### Finding a crystal with a set band gap among crystals of four elements

The search covers 11 crystals of four elements. Target: a band gap of 3.240 eV, within 0.080 eV. Each candidate is calculated in turn, with PBE0@PBE in GPAW. Structure relaxation used a different method: r2SCAN+rVV10.

The table below gives the known mean atomic mass of each candidate.

```
candidate,structure,mean atomic mass (u)
MgZrGe2O5,P3m1,37.9
WMo3Te7Se,P3m1,120.3
Ba2TaBiO6,Pmm2,76.1
Sr2GeSnF8,P4mm,43.2
TaPb2BiO6,Pmm2,90.0
GeBi2Sb2S7,P3m1,79.9
LaNbPb2O6,Pmm2,74.2
Ge4TeSe2S,Cm,76.0
GeSn2Se3S3,Cm,71.5
GeBi2Sb2Se7,P3m1,107.2
Ca2TaBiO6,Pmm2,56.6
```

Among crystals of four elements, a higher mean atomic mass mostly goes with a smaller band gap. Earlier results show this. The choice of candidate follows it.

1. First up: GeBi2Sb2S7, with a calculated band gap of 1.559 eV.
2. The result is too low. Next is Sr2GeSnF8, with a lower mean atomic mass (43.2 u). It gives 5.492 eV.
3. By a linear estimate, the target lies near a mean atomic mass of 64.2 u. The next candidate is GeSn2Se3S3 (71.5 u), the closest left. It gives 1.868 eV.
4. A straight line through the last two results points to a mean atomic mass of roughly 60.8 u. Among those left, Ca2TaBiO6 is nearest with 56.6 u. Its result is 3.212 eV.

The result matches 3.240 eV. This crystal is the answer.